At which thickness of a film with (001) faces does MgGeO3 (C2/m) attain an ionisation energy of 6.336 eV, within a tolerance of 0.003 eV? Calculations with PBE in CP2K 2026.2 are used to answer this. The set of admissible settings is restricted to 5.7, 11.5, 17.2 and 22.9 Å.

At 11.5 Å, the starting point, the calculation returns 6.376 eV. The value exceeds the target, but one run alone does not indicate the direction of change. A second calculation at 22.9 Å gives 6.335 eV. The deviation from 6.336 eV is within the tolerance. The search is therefore complete after two runs.